# Selecting from crystals that contain germanium by density

Which of 10 crystals that contain germanium has a density of 6.113 g/cm³, to within 0.200 g/cm³? Each candidate is calculated in turn with PBE in VASP 6.6.1. For each candidate, the mean atomic mass is known in advance:

```json
[
  {"candidate": "Nb2WGe6 (C222)", "mean atomic mass (u)": 89},
  {"candidate": "Ta3GeO8 (I-42m)", "mean atomic mass (u)": 62},
  {"candidate": "Co4NiPdGe2O8 (C2/m)", "mean atomic mass (u)": 42},
  {"candidate": "Mg2CuGeO4 (Cm)", "mean atomic mass (u)": 31},
  {"candidate": "Si2Ge3Pb (Imm2)", "mean atomic mass (u)": 80},
  {"candidate": "Li2WGeO6 (R-3)", "mean atomic mass (u)": 37},
  {"candidate": "Si4GePbN8 (Pm)", "mean atomic mass (u)": 36},
  {"candidate": "Zr2PdPtSiGe (Pmm2)", "mean atomic mass (u)": 97},
  {"candidate": "AlFe3Mo3Ge (Pm)", "mean atomic mass (u)": 69},
  {"candidate": "HfNiSiGe (Pm)", "mean atomic mass (u)": 84}
]
```

In earlier results for crystals that contain germanium, those with a higher mean atomic mass have mostly had a higher density. This trend, which holds for crystals that contain germanium, is used to guide the choice. First, Si4GePbN8 is calculated: 4.947 g/cm³. Too low, so Ta3GeO8 is chosen next for its higher mean atomic mass of 62 u. Its result is 8.861 g/cm³. A linear estimate from the last two results points to a mean atomic mass of roughly 44 u. The closest remaining candidate is Co4NiPdGe2O8, at 42 u, which gives 6.703 g/cm³. On a linear estimate, the target corresponds to a mean atomic mass near 37 u. Among the remaining crystals Li2WGeO6 is closest, at 37 u, and its result is 6.191 g/cm³. The search is complete after four runs, as this is the crystal sought.